The aim is to find the biaxial strain in the (0001) plane that brings the mean nearest-neighbour distance of Al2AsP (R3m) to 2.400 Å within 0.001 Å. We calculate this with r2SCAN in GPAW 26.7.0. We compute this quantity only at -1, -0.5, 0, +0.5 and +1 %.

The search begins at 0 %, which yields 2.396 Å. With the current value too low, we turn to +1 %, because stretching a crystal usually moves its atoms apart. This run yields 2.405 Å. A straight line through the last two runs reaches the target at about +0.44 %. The nearest available setting, +0.5 %, gives 2.400 Å. With this value inside the tolerance around the target of 2.400 Å, the search concludes.